**Effect of biaxial strain in the (0001) plane on the volume per atom of NaS (P6_3/mmc)**

This search finds the biaxial strain in the (0001) plane that brings the volume per atom of NaS (P6_3/mmc) to 22.8 Å³, with a tolerance of 0.1 Å³. All runs were done with r2SCAN in VASP 6.6.1. Keep in mind that the calculations are available at 0, +1, +2 and +3 % and at no other settings.

The first run, at +2 %, gives 22.4 Å³. The current value is too low, and stretching a crystal usually gives it more volume. This points to +3 % as the next setting. The run gives 22.8 Å³. That meets the target within the tolerance, which ends the search after two runs.